Using PET-OMAD-S+D3(BJ) in UPET, we look for the biaxial strain in the (010) plane that brings the mean nearest-neighbour distance of YScSi2O7 (C2) to 1.728 Å, within 0.001 Å. Keep in mind, though, that runs are possible at 0, +1, +2 and +3 % and nowhere in between.

Beginning at +2 %, the result is 1.731 Å. What we have so far is too high. Physics helps here: stretching a crystal usually moves its atoms apart. Following that, the next setting is +1 %, and it gives 1.728 Å. That is close enough, and with two runs made the search is finished.